The task is to find the share of Nb replaced by V at which the density of NbB2 (P6/mmm) reaches 6.8 g/cm³, within 0.1 g/cm³. Each run is a PBEsol calculation in VASP. The workflow accepts 0, 33.3, 66.7 and 100 % as settings and no others.

The initial run is made at 33.3 % and gives 6.4 g/cm³.

The value is below the target, and the direction is not yet known. A second run is made at 0 %, giving 7.0 g/cm³.

Between 0 % and 33.3 % the result passes the target of 6.8 g/cm³, but both values stay outside the tolerance and no further setting is available. The best result is 7.0 g/cm³, at 0 %. A straight line through the two results reaches the target at about 11 %.